### The Young's modulus of GaAlN2 (P-4m2) and the biaxial strain in the (001) plane needed to hit the target

To see where the Young's modulus of GaAlN2 (P-4m2) comes to 275.3 GPa within 0.5 GPa, I varied the biaxial strain in the (001) plane and calculated each case with PBEsol in Quantum ESPRESSO 7.5. Any run I do has to be at one of 0, +0.8, +1.6 and +2.4 %, as no other settings are possible.

At 0 %, the first result was 281.1 GPa. The value from my first run was too high, and that run had used the last setting available in that direction. That left one side only, so I tried +0.8 % and got 278.5 GPa. The last two runs, joined by a straight line, point to about +1.78 %. I went with +1.6 %, the closest I could do, which gave 275.4 GPa. This is close enough to 275.3 GPa, and the search ended with that run.

I have put all of these runs in a table below, in the order they were done.

```json
[
  {"strain (%)": 0, "Young's modulus (GPa)": 281.1},
  {"strain (%)": 0.8, "Young's modulus (GPa)": 278.5},
  {"strain (%)": 1.6, "Young's modulus (GPa)": 275.4}
]
```